The question is what strain along [010] under uniaxial stress brings the lattice thermal conductivity at 300 K of Al3AsPN (Imm2) to 26.0 W/(m K), give or take 0.1 W/(m K). It is settled by r2SCAN calculations in VASP. No setting other than -1, -0.5, 0, +0.5 and +1 % can be run.

The search begins at 0 %, which gives 25.4 W/(m K). This falls short, but a single run gives no direction. A second run, at +1 %, gives 24.1 W/(m K).

A straight line through the last two runs reaches the target at about -0.46 %. The nearest available setting, -0.5 %, gives 26.0 W/(m K). The result is within the tolerance. The search is complete after three runs.

For reference, the runs above in the order they were made.

```
strain (%)  lattice thermal conductivity at 300 K (W/(m K))
0                                                      25.4
1                                                      24.1
-0.5                                                   26.0
```